Which of 14 films that contain sulfur has an electron affinity of 3.0 eV, within 0.1 eV? We answer this by calculating the electron affinity of one candidate after another with PBE in VASP 6.6.1. All structures used here were relaxed beforehand with LDA. The following table lists the band gap of the candidates, taken from earlier calculations.

| candidate | crystal structure | film | band gap (eV) |
|---|---|---|---|
| NaAlSeS(11-20) | R3m | 12.6 Å | 2.01 |
| MgSnSeS(11-20) | R3m | 7.8 Å | 1.31 |
| BeGaAgS3(100) | P-1 | 14.6 Å | 0.91 |
| Pb3TeSeS(11-20) | P3m1 | 8.6 Å | 1.03 |
| AgGaS2(110) | I-42d | 5.9 Å | 1.73 |
| Ti3S2O4(001) | – | 9 Å, S at the surface | 0.54 |
| Ga2S3(110) | Imm2 | 13.7 Å | 2.35 |
| Na2S(110) | antifluorite | 15.8 Å | 2.38 |
| Zn2GeS4(101) | I-42m | 14.0 Å | 2.57 |
| CdHgSeS(11-20) | P3m1 | 8.4 Å | 1.32 |
| Ge5Te4S(010) | Cm | 6.1 Å | 0.41 |
| Li2Bi2Se3S(100) | Imm2 | 14.0 Å | 0.77 |
| MgSnTeS(11-20) | R3m | 18.3 Å | 0.47 |
| MgZn2S3(010) | Cm | 5.7 Å | 2.70 |

The choice of candidates follows a trend from earlier results for films that contain sulfur: a larger band gap mostly comes with a smaller electron affinity.

1. We start with Ge5Te4S(010), which gives 4.2 eV.
2. This is above the target, so a crystal with a larger band gap is next: CdHgSeS(11-20), with 1.32 eV. It gives 4.3 eV.
3. The result for CdHgSeS(11-20) does not follow the expected trend and moves away from the target. The band gap is therefore not the sole influence, and further candidates are calculated. Being above the target, the result calls for a larger band gap. The next candidate, Zn2GeS4(101) at 2.57 eV, gives 3.6 eV.
4. To lower the result, we select MgZn2S3(010), with a larger band gap of 2.70 eV. Its value is 3.0 eV.

It is the crystal that was looked for, and the search ends here.